The aim is to find a crystal among 12 point defects in crystals that contain indium whose maximum gap near the Fermi level is 1.47 eV, accurate to 0.08 eV. Candidates are run one at a time with PBEsol in VASP.

The table below lists the distance to the site's neighbours for each candidate, taken from earlier calculations.

| candidate | crystal structure | defect | mean distance to neighbours (Å) |
|---|---|---|---|
| InAlN2 | P3m1 | C-doped, cell of 36 atoms | 2.04 |
| AlInP2 | I-42d | Ge-doped, cell of 32 atoms | 2.45 |
| Al2In2SbP3 | Pm | Ge-doped, cell of 32 atoms | 2.51 |
| Al5InN6 | Cm | Ga-doped, cell of 24 atoms | 1.98 |
| Al2InN3 | P3m1 | Ge-doped, cell of 36 atoms | 1.91 |
| ZnIn4CdO8 | F-43m | Sn-doped, cell of 28 atoms | 2.12 |
| GaIn3O6 | R3 | Pb-doped, cell of 40 atoms | 2.30 |
| MgAlInO4 | R3m | Si-doped, cell of 28 atoms | 1.77 |
| GaInP2 | R3m | Pb-doped, cell of 32 atoms | 2.62 |
| GaInO3 | R32 | Si-doped, cell of 40 atoms | 1.85 |
| Sc3InN4 | C2/m | 12.5% C | 2.28 |
| AlGaIn2N4 | I-4 | Ge-doped, cell of 32 atoms | 1.89 |

In earlier work on point defects in crystals that contain indium, the maximum gap near the Fermi level has generally been smaller where the distance to the site's neighbours is larger, so we pick candidates with that in mind.

We start with Pb-doped GaInP2, which gives 0.23 eV. This is below the target, so we move to a crystal with a smaller distance to the site's neighbours, namely Sn-doped ZnIn4CdO8 (2.12 Å), which gives 0.86 eV. The result is too low. Choosing a smaller distance to the site's neighbours, we take Ge-doped AlGaIn2N4, whose distance to the site's neighbours is 1.89 Å, and get 0.89 eV. Too low, then, so we look for a smaller distance to the site's neighbours and pick Si-doped MgAlInO4 (1.77 Å). The result is 2.40 eV. From a straight line through the last two results, the distance to the site's neighbours we want is about 1.84 Å. The nearest remaining candidate is Si-doped GaInO3 (1.85 Å), giving 1.46 eV. This is the crystal in question, found after five runs.